# Search over biaxial strain in the (001) plane for a specified in-plane stress of Ag2O (Pn-3m)

This memo sets out a search for the biaxial strain in the (001) plane giving Ag2O (Pn-3m) an in-plane stress of −0.04 GPa within 0.01 GPa, using PBEsol calculations in GPAW. Calculations can only be run at the following settings: -2, -1, +1 and +2 %.

We began at +1 %, which gives 0.02 GPa.
The value so far is too high. Since more stretching needs more tensile stress, the next setting is −1 %, on the side this indicates. It gives −0.04 GPa.
The result is within tolerance of the target of −0.04 GPa, and the search closes here.